There are 9 crystals of three elements to choose from, and the target is an extinction coefficient at 589 nm of 4.057, within 0.200. Each candidate gets its own r2SCAN calculation in VASP.

For every candidate, the band gap is known from previous calculations:

| candidate | structure | band gap (eV) |
|---|---|---|
| NbCo2Ag | Pm-3m | 0.00 |
| Al6As5N | P31m | 1.28 |
| ZnPb3Se4 | Pm-3m | 0.00 |
| Ti3Bi4O12 | I4/mmm | 2.00 |
| CaHF | half-Heusler | 5.15 |
| Ag3Au3Sn2 | Pmn2_1 | 0.00 |
| CoNi6Sn | P4/mmm | 0.00 |
| Mg4Se3O | Pm-3m | 2.11 |
| Ta2MoO8 | Cmm2 | 1.58 |

Among crystals of three elements, a larger band gap has mostly gone together with a lower extinction coefficient at 589 nm in earlier results, and that pattern guides the search.

To begin, Ti3Bi4O12 is calculated. Its extinction coefficient at 589 nm is 0.000.

To bring the value up, a crystal with a smaller band gap is chosen: NbCo2Ag, at 0.00 eV. It gives 4.028.

That matches the target of 4.057, so this crystal is the one sought.